# Tuning the Debye temperature of Pd (fcc) by share of Pd replaced by Ir

For Pd (fcc), the share of Pd replaced by Ir is varied until the Debye temperature comes to 427.10 K within 9.00 K. Method: PBE, program: VASP. The available settings are limited to 0, 25, 50, 75 and 100 %.

A first run at 25 % gives 330.24 K. The value is below the target. A second run at 0 % is made to find the direction and gives 258.91 K. By a straight line through the two latest results, the target lies at about 59 %. The run at 50 %, nearest to it, gives 355.06 K. The value moved toward the target without reaching it. At 75 %, further along, 366.06 K is obtained. Right direction, too short a step. A run further on, at 100 %, gives 429.26 K. This falls within the tolerance, so no further settings were tried. For exactly 427.10 K, interpolation between runs gives about 99.1 %.